Problem: at which strain along [100] under uniaxial stress does the uniaxial stress of Zn8Cd2TeSeS8 (Pm) reach -1.1 GPa, to within 0.1 GPa? We answer this with PBEsol calculations in VASP 6.6.1. Keep in mind that calculations are available only at -1.5, -0.75, +0.75 and +1.5 %, so the answer has to be one of these settings.

The first run, at -0.75 %, gives -0.6 GPa.

So far the result is too high. Recall that more stretching needs more tensile stress. Following that, we try -1.5 % next and obtain -1.1 GPa.

This is within the tolerance, so the search stops here.